The task is to find the pressure at which the elastic constant C11 of CaS (rock salt) reaches 150 GPa, within 2 GPa. Calculations with PBEsol in Quantum ESPRESSO answer it. The search is limited to 0, 1, 2, 3 and 4 GPa. Runs cannot be made at any other setting.

A first calculation at 0 GPa gives 139 GPa. No setting lies past the one used first. That first value was too low. The search can therefore move in one direction only. It moves to 1 GPa, which gives 150 GPa. That is close enough to 150 GPa. No further runs are needed.